Here we search for the strain along [0001] under uniaxial stress that gives YSc2In2N5 (R3m) a band gap of 0.984 eV, to within 0.007 eV. The calculations are done with PBEsol, using SIESTA. The atomic positions and cell shapes come from an earlier relaxation with r2SCAN. We cannot choose any setting we like here. The only ones we can run are 0, +0.75, +1.5 and +2.25 %.

The first run, at 0 %, gives 1.134 eV. With +0.75 %, the next run gives 1.086 eV. We chose this setting because the first run, made at one end of the range, gave a value that was too high, which leaves only the settings on one side.

A straight line through the last two runs reaches the target at about +2.34 %. The nearest setting available is +2.25 %, and it gives 0.988 eV. This is close enough to the target of 0.984 eV, so the search ends after three runs.